The aim here is to find the pressure at which ZnSe (zinc blende) has a change in volume per atom of -2.1 % to within 0.1 %. We address this with AM05 in Quantum ESPRESSO. Runs are available at 0.5, 1, 1.5 and 2 GPa and at no other settings.

The first run, at 2 GPa, gives -2.8 %.

Because the first run was already at a limit of the range and came out too low, the remaining choices all fall on one side. 1.5 GPa was next in line and produced -2.2 %.

This is within the tolerance of the target value, so the search ends here after two runs.